Calculations with VASP 6.6.1 at the PBE level are used to find the strain along [001] under uniaxial stress at which Pt2Si (I4/mmm) has a volume per atom of 15.855 Å³ ± 0.005 Å³. The permitted settings are 0, +0.5, +1 and +1.5 %. No other values can be requested.

At 0 %, the first calculation yields 15.794 Å³. +0.5 % is chosen next. The value so far is too low, and stretching a crystal usually gives it more volume. The run with +0.5 % gives 15.826 Å³.

Fitting a straight line to the last two results puts the target near +0.95 %. The run at +1 %, the closest available setting, gives 15.858 Å³. This value meets the target within the tolerance, and the search is finished after three runs.